## The strain along [010] under uniaxial stress at which Ga3AlN4 (Amm2) reaches a target minimum direct gap

We look for the strain along [010] under uniaxial stress at which the minimum direct gap of Ga3AlN4 (Amm2) reaches 3.430 eV within 0.007 eV, and answer this with HSE06@PBE calculations in GPAW 26.7.0. The calculations start from crystal structures relaxed with PBEsol. The available settings are -1, 0, +1 and +2 %, and no others.

Our first run uses -1 % and returns 3.574 eV.
A first result above the target at the outermost setting leaves only one direction open. The search therefore turns to +1 % and finds 3.486 eV.
A straight line through the last two runs reaches the target at about +2.3 %. The nearest available setting is +2 %, and it gives 3.433 eV.
This lies within the tolerance of the target, so the search ends.